At which biaxial strain in the (0001) plane does MnNiP (P-62m) attain a strain normal to the plane of 0.86 % within 0.20 %? I address this question with PBE in the unnamed plane-wave code. Only the settings -1.6, -0.8, +0.8 and +1.6 % could be computed, so the answer has to be chosen from among them.

The initial run at +0.8 % gives a value of −0.85 %.
At this point my result was too low. It is known that a crystal that is stretched in a plane usually gets thinner across it, so the next setting I chose was −0.8 %, and it yielded 0.82 %.
I reach the target at −0.8 % with 0.82 %, after two runs in total.